The question is at which strain along [111] under uniaxial stress the mean nearest-neighbour distance of CsMgF3 (cubic perovskite) reaches 2.307 Å, within 0.001 Å. Calculations with PBE in SIESTA answer it. Runs can be carried out at -3, -1.5, 0, +1.5 and +3 % and at no other settings.

The first setting tried is +3 %. The calculation gives 2.316 Å. The last value was too high. It is known that stretching a crystal usually moves its atoms apart. We therefore try +1.5 %. With this setting the result is 2.311 Å. A linear estimate from the last two runs puts the target near +0.3 %. The closest setting that can be used is 0 %. The run there gives 2.307 Å. This is within the tolerance of the target. The search stops here.

The table below gives each run in turn. The sequence matches the order of the work.

```
strain (%)  mean nearest-neighbour distance (Å)
3                                         2.316
1.5                                       2.311
0                                         2.307
```